The task is to identify, among 14 crystals of four elements, one with a minimum direct gap of 1.543 eV within 0.100 eV. Calculations with PBEsol+D3 in SIESTA are carried out for one candidate at a time.

Earlier calculations give the following values of the formation energy for the candidates.

| candidate | structure | formation energy (eV/atom) |
|---|---|---|
| BaNa3LuSe4 | P-43m | -1.221 |
| K2Li2I2O | I4/mmm | -1.637 |
| Al4Te2SeS | P3m1 | -0.503 |
| AlGaCu2S4 | I-4 | -0.805 |
| AlTlAsP | R3m | -0.115 |
| AlInAsP | R3m | -0.338 |
| Ga6Sb2As3P | Pmm2 | -0.237 |
| Al3In2As3P2 | R3m | -0.348 |
| KLaSn2O6 | Fm-3m | -2.230 |
| ZnCdSi2As4 | I-4 | -0.108 |
| Li2CdSnS4 | I-42m | -0.977 |
| AlIn4AsP4 | Cm | -0.263 |
| Rb2NaAlF6 | Fm-3m | -3.371 |
| AlGa4As4P | Cm | -0.362 |

Among crystals of four elements, earlier results indicate that a higher formation energy mostly goes with a smaller minimum direct gap. The selection of candidates is guided accordingly.

1. The search started from AlInAsP, for which the calculated minimum direct gap is 1.395 eV.
2. Because the result is too low, a candidate with a lower formation energy followed, namely AlGa4As4P with -0.362 eV/atom. The calculated value is 1.081 eV.
3. Contrary to the guiding tendency, AlGa4As4P led away from the target, which suggests that factors other than formation energy play a part. Further candidates are examined below. Because the result is too low, a candidate with a lower formation energy followed, namely Al4Te2SeS with -0.503 eV/atom. The calculated value is 1.145 eV.
4. The last result is too low, so a crystal with a lower formation energy was taken next: AlGaCu2S4, with a formation energy of -0.805 eV/atom. It gave 1.573 eV.

As this agrees with the target of 1.543 eV, the crystal in question is the one sought, found after four runs.